### Reaching a target lattice parameter a in HfTeO (P3m1) through the share of O replaced by N

To find the share of O replaced by N at which HfTeO (P3m1) has a lattice parameter a of 3.532 Å (within 0.003 Å), I ran r2SCAN calculations in VASP. The set of possible settings is fixed: 0, 11.11, 16.67 and 25 %.

At 0 %, the first calculation gives 3.562 Å. The opening run was at the limit of the settings and gave too high a value. All other settings are therefore on the same side, and 16.67 % came next. It returned 3.526 Å. The target lies between the results at 0 % and 16.67 %, so the next run is at 11.11 %, between the two. It gives 3.534 Å. That is within the tolerance, so the search stops here.